The aim is to find, among 9 films that contain sulfur, one whose ionisation energy comes to 5.013 eV, within 0.050 eV. I ran PBEsol in VASP 6.6.1 for one candidate at a time.

For reference, this table shows the band gap of each candidate from earlier calculations.

<table>
<tr><th>candidate</th><th>crystal structure</th><th>film</th><th>band gap (eV)</th></tr>
<tr><td>Ga2S3(010)</td><td>Cc</td><td>6.4 Å</td><td>2.051</td></tr>
<tr><td>ZrSnS4(110)</td><td>Imma</td><td>10.3 Å</td><td>1.102</td></tr>
<tr><td>Na3SbS4(001)</td><td>I-43m</td><td>7.1 Å</td><td>2.193</td></tr>
<tr><td>InBiS3(010)</td><td>P2_1/m</td><td>3.9 Å</td><td>2.113</td></tr>
<tr><td>AgBiSCl2(100)</td><td>Cmcm</td><td>6.0 Å</td><td>1.811</td></tr>
<tr><td>RuS2(110)</td><td>Pa-3</td><td>7.9 Å</td><td>0.154</td></tr>
<tr><td>ZnAlPS(11-20)</td><td>R3m</td><td>9.6 Å</td><td>1.677</td></tr>
<tr><td>Mg5TeS4(100)</td><td>I-4m2</td><td>4.1 Å</td><td>1.229</td></tr>
<tr><td>CdPbSeS(11-20)</td><td>R3m</td><td>6.0 Å</td><td>1.402</td></tr>
</table>

For films that contain sulfur, the earlier data suggest a pattern: the band gap and the ionisation energy mostly rise together. So when I needed a higher ionisation energy, I looked at candidates with a larger band gap.

I started with Mg5TeS4(100), whose ionisation energy came out as 4.478 eV.

The result was below the target, so the next run was ZnAlPS(11-20), with its larger band gap of 1.677 eV. It gave 5.855 eV.

The last two results place the target at a band gap of about 1.403 eV on a straight line. Nearest among the remaining crystals is CdPbSeS(11-20) (1.402 eV), which gave 5.012 eV.

This crystal is the one I was looking for, so the search ends here.